**A screen of crystals that contain phosphorus for a given shear modulus**

The question here is which of the 11 crystals that contain phosphorus comes to a shear modulus of 11.7 GPa, to within 0.8 GPa. Calculations are done one candidate at a time, with SevenNet-0 in SevenNet 0.13.0.

For each candidate, the formation energy is already known from earlier calculations and is given here.

```
candidate	structure	formation energy (eV/atom)
In4Sb2AsP	R3m	-0.1381
Y4P3F3	P2/m	-2.3819
Li2Cd2PN	R3m	-0.1520
Al2In4SbAs4P	P1	-0.2874
Ga3In3Sb3AsP2	Pm	-0.1760
AlIn2As2P	I-4m2	-0.3184
In6AsP5	P-4m2	-0.2164
EuFe2AsP	I4mm	-0.8035
Al12SbAs2P9	Cm	-0.5686
Ta2Co12P7	P-6	-0.6695
AlGa3InP5	Imm2	-0.4195
```

For crystals that contain phosphorus, earlier results link a higher formation energy to a lower shear modulus in most cases, so candidates were chosen with this in mind.

The search begins with EuFe2AsP, whose shear modulus comes out at 28.4 GPa.

With the result too high, the next choice is Li2Cd2PN, which has a higher formation energy (-0.1520 eV/atom). The calculation gives 11.2 GPa.

This crystal is therefore the one sought, and the search ends here.